For As2Te3 (single layer), the aim is to locate the biaxial strain in its plane at which the ionisation energy equals 5.12 eV within 0.02 eV. The runs below were done with PBE in GPAW 26.7.0. Calculations for this entry are available only at 0, +1.2, +2.4 and +4.8 %.

The search begins at 0 %, where the result is 4.79 eV. The opening run sat at the end of the available range and fell short of the target. Only one direction is left to try, so +1.2 % follows, with a result of 4.89 eV.

A straight line through the last two runs reaches the target at about +4.0 %. The nearest available setting is +4.8 %, which gives 5.11 eV. With this the result falls inside the tolerance, so no further runs are needed.

The table that follows lists each of these runs in turn, in the order they were made.

```
strain (%)  ionisation energy (eV)
0                             4.79
1.2                           4.89
4.8                           5.11
```